# The biaxial strain in the (001) plane at which ZrTi3O8 (Immm) reaches the volume per atom I was after

Using rigid-ion Morse in LAMMPS 22 Jul 2025, I looked for the biaxial strain in the (001) plane at which the volume per atom of ZrTi3O8 (Immm) equals 11.44 Å³ to within 0.03 Å³. I could only run the calculations at -1, 0, +1 and +2 %, so the answer has to come from those settings.

I started at 0 % and got 11.08 Å³. So far the value was too low. It is well established that stretching a crystal usually gives it more volume, so the next setting to try was +1 %, and it gave 11.26 Å³. Fitting a straight line to the last two runs points to about +2.0 %. The nearest setting, +2 %, gives 11.43 Å³. This is within the tolerance, so the search is over.